Target: a lattice parameter b of 5.46 Å for MgGe2SnN4 (Cm), with a tolerance of 0.01 Å. We vary the pressure and calculate each case with PBEsol in VASP. The settings we can actually compute are 0, 5, 10 and 20 GPa, and no others.

At 0 GPa the result is 5.58 Å.

So far the result is too high. The physics helps here: pressure usually shortens the lattice parameters. Following that, we run 10 GPa and obtain 5.45 Å.

That is within the tolerance, so the search stops here.